## Crystals that contain carbon: locating a crystal with a chosen maximum zone-centre phonon frequency without LO shift

The goal is a maximum zone-centre phonon frequency without LO shift of 763 cm⁻¹, within 60 cm⁻¹. We test 14 crystals that contain carbon one by one, using r2SCAN in VASP 6.6.1. Earlier calculations give the mean nearest-neighbour distance of each candidate:

```
candidate     structure  mean nearest-neighbour distance (Å)
CaC2             I4/mmm                                 1.69
Sn2C       antifluorite                                 2.73
Si5SnC6            P31m                                 1.90
WC          zinc blende                                 2.03
ReC2           P6_3/mmc                                 2.12
SiC            wurtzite                                 1.88
TiTaCN           P4/mmm                                 2.18
GeC              P6_3mc                                 1.98
Si3C               P3m1                                 2.03
GeSn2C            P-4m2                                 2.36
SiCO4             F-43m                                 1.40
SnCN2              R-3m                                 1.57
Si2GeC            I-42d                                 2.05
HfNbCN           P4/mmm                                 2.23
```

The choice follows a trend from earlier results for crystals that contain carbon: where the mean nearest-neighbour distance is larger, the maximum zone-centre phonon frequency without LO shift is mostly lower.

1. We start with Si2GeC. It gives 701 cm⁻¹.
2. Since the value is too low, we try WC. Its mean nearest-neighbour distance of 2.03 Å is smaller. The result is 604 cm⁻¹.
3. Against expectation, WC moved the result away from the target. Mean nearest-neighbour distance is only part of the picture. The search continues. Since the value is too low, we try Si5SnC6. Its mean nearest-neighbour distance of 1.90 Å is smaller. The result is 876 cm⁻¹.
4. A linear estimate from the last two results points to a mean nearest-neighbour distance near 1.95 Å. The closest remaining candidate is GeC (1.98 Å). Its result is 783 cm⁻¹.

This crystal matches the target of 763 cm⁻¹. No further candidates are needed.